The pressure that gives W (bcc) a chosen lattice parameter a

At which pressure does the lattice parameter a of W (bcc) reach 3.146 Å? A deviation of 0.001 Å is allowed. The runs use EAM in LAMMPS. The settings at which a calculation may be performed are restricted to 0, 3, 6 and 9 GPa.

At 0 GPa, the first run yields 3.165 Å. So far the result was too high. It is known that pressure usually shortens the lattice parameters. That pointed to 6 GPa as the next setting. The run gave 3.145 Å. This is within the tolerance. The search ends here.